This example searches 11 crystals of the CsCl type for a longitudinal speed of sound of 4.2 km/s, within 0.1 km/s. Using VASP with PBE, we calculate the candidates one by one.

The table below lists the volume per atom of each candidate, taken from earlier calculations.

\begin{tabular}{lr}
\hline
candidate & volume per atom (Å³) \\
\hline
LuHg & 24.457 \\
GaCo & 11.965 \\
LiPd & 13.376 \\
CaPd & 22.175 \\
AlNi & 12.111 \\
MnAu & 16.361 \\
BaZn & 34.364 \\
ZrRu & 17.478 \\
HfCu & 16.961 \\
MgAg & 18.526 \\
CaTl & 29.760 \\
\hline
\end{tabular}

Earlier results for crystals of the CsCl type show that those with a larger volume per atom mostly have a lower longitudinal speed of sound, and this guides the choice of candidates.

1. The search starts with AlNi, which gives 6.6 km/s.
2. Too high. LuHg, with a larger volume per atom of 24.457 Å³, comes next. It yields 2.9 km/s.
3. A linear estimate from the two most recent results suggests a volume per atom of roughly 20.119 Å³. The closest candidate left is MgAg, at 18.526 Å³, which yields 4.2 km/s.

This crystal therefore meets the target, and the search stops after three runs.